Matching a target mean nearest-neighbour distance within crystals that contain palladium

I search 11 crystals that contain palladium for a mean nearest-neighbour distance of 2.638 Å, within 0.009 Å, calculating each candidate in turn with EAM in LAMMPS. The candidates and their known mean atomic mass are as follows.

<table>
<tr><th>candidate</th><th>mean atomic mass (u)</th></tr>
<tr><td>Fe2PdPt (Cmmm)</td><td>103.30</td></tr>
<tr><td>Fe4Co3Pd (Cmmm)</td><td>63.32</td></tr>
<tr><td>Ni2Pd (C2/c)</td><td>74.60</td></tr>
<tr><td>Fe2Pd (P-3m1)</td><td>72.70</td></tr>
<tr><td>Fe3Pd (P-3m1)</td><td>68.49</td></tr>
<tr><td>Fe2NiPd (Pmm2)</td><td>69.20</td></tr>
<tr><td>FeCo2Pd (P4mm)</td><td>70.03</td></tr>
<tr><td>FePd4 (R-3m)</td><td>96.30</td></tr>
<tr><td>Pd4Mo (I4/m)</td><td>104.33</td></tr>
<tr><td>Fe3Co2Pd5 (C2/m)</td><td>81.75</td></tr>
<tr><td>PdPt2 (Immm)</td><td>165.53</td></tr>
</table>

Among crystals that contain palladium, a higher mean atomic mass has mostly gone with a larger mean nearest-neighbour distance in earlier results, and this guides my choice. My first run is for Fe3Pd, and the result is 2.587 Å. Since this falls short, the next candidate should have a higher mean atomic mass. I choose Fe3Co2Pd5, at 81.75 u, and get 2.638 Å. The result lies within the tolerance, so this crystal is the one sought.